# Biaxial strain in its plane as a control on the film height of ZrTiSn2S8 (single layer)

Calculations with PBE in GPAW 26.7.0 serve to locate the biaxial strain in its plane at which ZrTiSn2S8 (single layer) reaches a film height of 3.072 Å, within 0.010 Å. Only the settings -3, -1.5, 0, +1.5 and +3 % were available for the runs.

The first run, at 0 %, gives 2.974 Å. A second run at +3 % is needed, because the value is too low and one point alone does not show the direction. It gives 2.875 Å. According to a straight line through the two latest runs, the target should be met near -3.0 %. The nearest setting, -3 %, gives 3.073 Å. Here the target of 3.072 Å is met within the tolerance, after three runs in total.

For reference, each run described above appears in the following table, in order of execution.

| strain (%) | height (Å) |
|---|---|
| 0 | 2.974 |
| 3 | 2.875 |
| -3 | 3.073 |